The task is to find the biaxial strain in the (0001) plane at which Mo4Se3S5 (P3m1) has a band gap of 0.26 eV, within 0.01 eV, using SCAN calculations in VASP. The atoms sit where a prior relaxation with PBE+D3(BJ) placed them. The calculations can only be run at a fixed set of settings: -2.4, 0, +1.2 and +2.4 %.

A first calculation is made at 0 %. It returns 0.41 eV. With the value too high and no direction yet known, the next calculation goes to -2.4 %. It returns 0.48 eV. Since the last step took the value away from the target, the next calculation goes the opposite way, to +1.2 %. It returns 0.38 eV. That was a move in the right direction, only too short. A run further on, at +2.4 %, yields 0.26 eV. That is within the tolerance, so the search ends after four runs.